To identify the biaxial strain in the (001) plane giving a minimum direct gap of 4.529 eV (tolerance 0.009 eV) for LiI (rock salt), we performed LDA calculations in GPAW 26.7.0 at several settings. Runs are available at -1.5, -0.75, 0, +0.75 and +1.5 % and at no other settings.

Starting at 0 %, we obtain 4.476 eV. The value falls short of the target. To establish the direction of change, we ran a second calculation at -1.5 %, which yields 4.527 eV. This lies within the tolerance, and the search ends here.